Here the goal is a minimum direct gap of 0.344 eV, to within 0.030 eV, and the candidates are 11 crystals of space group P3m1. Using revPBE+D3(BJ) in Quantum ESPRESSO 7.5, we calculate them one at a time. The atomic positions and cell shapes come from an earlier relaxation with PBE+D3(BJ). Each candidate's mean atomic mass is known in advance, as the table shows:

```
candidate,mean atomic mass (u)
Ga4Se3S,68.48
Ga4TeSe2S,74.56
Al4Se3S,47.11
ZnPbSeS,95.90
MgPbSeS,85.63
GaIn3Se2S2,79.53
ZnCdAsI,94.90
MgZnAsI,72.88
CdPbSeS,107.66
Ga3InSe3S,74.12
In4Se3S,91.03
```

Earlier results for crystals of space group P3m1 offer a useful guide: those with a higher mean atomic mass mostly have a smaller minimum direct gap.

The search begins with Al4Se3S, giving 2.280 eV. The result is above the target, so we turn to a crystal with a higher mean atomic mass, namely ZnPbSeS (95.90 u), which gives 0.356 eV. So this is the crystal we set out to find, and it took two runs to get there.